Control of the band gap of Y3ZnTlP4 (P-43m) by pressure

At which pressure does the band gap of Y3ZnTlP4 (P-43m) reach 1.038 eV, within 0.009 eV? We answer this with BLYP calculations in VASP 6.6.1. Calculations are available only at 0, 1, 2 and 3 GPa.

The run at 0 GPa returns 1.215 eV.
The first run, at an extreme setting, gave a value too high, so only settings on one side remain. 2 GPa is next and gives 1.096 eV.
Linear estimation puts the target at about 3.0 GPa. The nearest setting available is 3 GPa, giving 1.033 eV.
The result lies within tolerance, so the search stops after three runs.